For BeO (P4_2/mnm), the question is which biaxial strain in the (100) plane gives a median optical transition energy of 15.074 eV within 0.020 eV. It is answered with mBEEF calculations, run in VASP 6.6.1. Calculations can be run only at the settings 0, +1, +2 and +3 %, so the answer has to be taken from among these values.

At 0 %, the first run yields 15.473 eV. The search began at the edge of the available settings, where the result came out too high. This leaves one direction open, and the run with +2 % gives 15.212 eV.

A straight line through the last two runs reaches the target at about +3.1 %. The nearest available setting is +3 %, which gives 15.070 eV. Since this falls within the tolerance, the search is complete after three runs.